We search for the thickness of a film with (100) faces that brings the band gap of WO3 (P4/ncc) to 4.3 eV. The tolerance is 0.1 eV. All runs use HSE06 in VASP 6.6.1. All structures come from an earlier relaxation with r2SCAN. Calculations can be done for 5.2, 7.9, 10.5 and 13.1 Å and for no other setting.

A run at 7.9 Å comes first. It gives 3.5 eV.

The value is too low. With one point the direction is unclear. At 13.1 Å, the second run gives 2.3 eV.

The value moved away from the target. So we turn around and run at 5.2 Å. The result is 4.3 eV.

This is close enough to the target of 4.3 eV. The search is complete.